# Bulk modulus as a selection criterion for crystals that contain copper

The 9 crystals that contain copper considered here are calculated one at a time with r2SCAN in GPAW, until one gives a bulk modulus of 160 GPa within 4 GPa. The formation energy of each candidate is known from earlier calculations and is listed below.

```json
[
  {"candidate": "Cu2HgBr4 (I-42m)", "formation energy (eV/atom)": -0.55},
  {"candidate": "Cu7W (Fm-3m)", "formation energy (eV/atom)": 0.36},
  {"candidate": "ZnBeGaCuS4 (I-4)", "formation energy (eV/atom)": -0.91},
  {"candidate": "CuSe (zinc blende)", "formation energy (eV/atom)": -0.19},
  {"candidate": "Be2GaCuS4 (I-42m)", "formation energy (eV/atom)": -0.96},
  {"candidate": "AlCuRu (half-Heusler)", "formation energy (eV/atom)": 0.19},
  {"candidate": "In2Cu2SeS3 (C2)", "formation energy (eV/atom)": -0.63},
  {"candidate": "Cu3Pt2 (P-3m1)", "formation energy (eV/atom)": 0.09},
  {"candidate": "NbCu3Se4 (I-42m)", "formation energy (eV/atom)": -0.46}
]
```

In earlier results for crystals that contain copper, those with a higher formation energy have mostly shown a higher bulk modulus. The search makes use of this.

1. The search begins with NbCu3Se4, which gives 71 GPa.
2. The value lies below the target, so Cu7W, whose formation energy of 0.36 eV/atom is higher, is calculated next, giving 175 GPa.
3. A straight line through the last two results puts the target at a formation energy of about 0.24 eV/atom. Of the candidates left, AlCuRu comes nearest (0.19 eV/atom), and it gives 157 GPa.

With the target of 160 GPa met within the tolerance, the search ends here, after three runs, with this crystal.